# Finding the thickness of a film with (110) faces at which ZnGeP2 (I-42d) reaches a target mean nearest-neighbour distance

Which thickness of a film with (110) faces gives ZnGeP2 (I-42d) a mean nearest-neighbour distance of 2.275 Å? We accept results within 0.003 Å. The calculations use the unnamed code with PBE. The available settings are 3.9, 5.8, 7.8 and 9.7 Å. Runs at any other setting are not possible.

The first run, at 9.7 Å, gives 2.331 Å. We started at an extreme setting. The value there is too high. This leaves settings on one side only. Next comes 7.8 Å, with a result of 2.321 Å.

Still not there. We continue in the same direction to 3.9 Å, which gives 2.274 Å. This meets the target. At 3.9 Å, the value is 2.274 Å. The search took three runs.

Each run is shown below, in the order in which it was made.

```
thickness (Å)  mean nearest-neighbour distance (Å)
9.7                                          2.331
7.8                                          2.321
3.9                                          2.274
```